Finding a crystal with a given band gap among crystals that contain oxygen

To find which of 11 crystals that contain oxygen reaches a band gap of 4.27 eV within 0.20 eV, candidates are calculated in turn with PBE+D3(BJ) in Quantum ESPRESSO. Structural relaxation was carried out in advance with PBE, and the values were calculated for those structures.

The table below gives the known mean atomic mass of every candidate.

| candidate | mean atomic mass (u) |
|---|---|
| Ca2CuBiO4 (P4/mmm) | 52.08 |
| Na6IClO2 (P4/mmm) | 33.23 |
| Li3PO4 (Pnma) | 14.47 |
| MgZn3O4 (P3m1) | 35.56 |
| BaZnO2 (P3_121) | 58.68 |
| Bi3SbAsClO4 (Cm) | 92.31 |
| Na2Li2B2O5 (P1) | 14.68 |
| Zn2SiSnO6 (R3) | 37.35 |
| Li4B2O5 (C2/c) | 11.76 |
| Si3GeO8 (C2) | 23.74 |
| MgZnSi2O6 (R3) | 24.18 |

Previous work on crystals that contain oxygen indicates that a higher mean atomic mass usually accompanies a smaller band gap. This relation helps decide which candidate to try next.

1. The first calculation, for Zn2SiSnO6, yields a band gap of 1.82 eV.
2. The value is below the target. The next candidate therefore has a lower mean atomic mass: Li4B2O5, at 11.76 u, gives 4.96 eV.
3. Joining the last two results with a straight line points to a mean atomic mass of about 17.38 u. Among those still untried, Na2Li2B2O5 (14.68 u) is nearest, and its result is 4.09 eV.

This crystal is therefore the one that was looked for, and the search ends here.